The task is to find, among 9 elemental crystals, a crystal whose longitudinal speed of sound is 4.8 km/s, allowing a deviation of 0.1 km/s. We calculate the candidates one after another with PBE+D3 in CP2K. The table below lists the mean nearest-neighbour distance of each candidate, as known from earlier calculations.

| candidate | structure | mean nearest-neighbour distance (Å) |
|---|---|---|
| Cu | fcc | 2.531 |
| Ge | diamond | 2.489 |
| Te | P3_221 | 2.945 |
| In | I4/mmm | 3.330 |
| As | Pm-3m | 2.722 |
| Al | fcc | 2.831 |
| Sn | I4/mmm | 3.349 |
| Te | P3_121 | 2.946 |
| Au | fcc | 2.895 |

Within elemental crystals, earlier results show that the longitudinal speed of sound is mostly lower when the mean nearest-neighbour distance is larger. This observation guides the choice that follows. For the first run we choose Te (P3_121), and obtain 3.0 km/s. We are below the target, so we look for a smaller mean nearest-neighbour distance. The choice falls on Cu, with 2.531 Å, which gives 5.2 km/s. The result lies above the target. We therefore turn to As, which has a larger mean nearest-neighbour distance of 2.722 Å, and obtain 4.7 km/s. This crystal meets the target within the tolerance, which concludes the search.